# Setting the lattice parameter a of HfN (rock salt) by adjustment of the pressure

At what pressure does the lattice parameter a of HfN (rock salt) come to 4.382 Å, within a tolerance of 0.004 Å? This is settled by calculations at the LDA level in VASP 6.6.1. Calculations are, however, available only at 0, 5, 10 and 20 GPa, so the answer must be drawn from these settings alone.

The calculation at 0 GPa returns 4.464 Å. Because pressure usually shortens the lattice parameters, a value that is too high indicates which side of the range to explore. The next run, at 5 GPa, yields 4.441 Å. On a linear estimate, the target should be met at approximately 17.8 GPa. The closest setting on offer is 20 GPa, and there the result is 4.380 Å. This falls within the tolerance, and the search concludes after three runs.